Among 11 crystals of space group Imma, we looked for a crystal with an effective hole mass of 1.05 mₑ, within 0.05 mₑ. Each candidate was calculated separately with r2SCAN in GPAW. The table below gives the band gap for each candidate, taken from calculations made earlier.

```
candidate  band gap (eV)
Ca3SiS             0.874
SiGe2              0.622
LiBiI4             2.024
AlInO3             2.484
Hf2GeN4            1.317
CsSnI2Br           0.441
Si2SnN4            2.341
ZnAlInO4           2.771
Ca3SiO             0.352
ZrSnS4             0.680
ZnCdSiO4           2.285
```

Among crystals of space group Imma, earlier results indicated that the effective hole mass was mostly larger where the band gap was larger. The search was guided by this. The calculation for the first candidate, Ca3SiS, gave 0.76 mₑ. Because the last result was too low, Hf2GeN4, with a larger band gap of 1.317 eV, was calculated next and gave 0.58 mₑ. With Hf2GeN4, the result moved away from the target although the rule of thumb suggested otherwise, so the band gap was not the only factor at work. The search continued. Since the value was too low, the next candidate had a larger band gap. This was ZnCdSiO4, with a band gap of 2.285 eV, and it gave 1.05 mₑ. This was the crystal in question, found after three runs.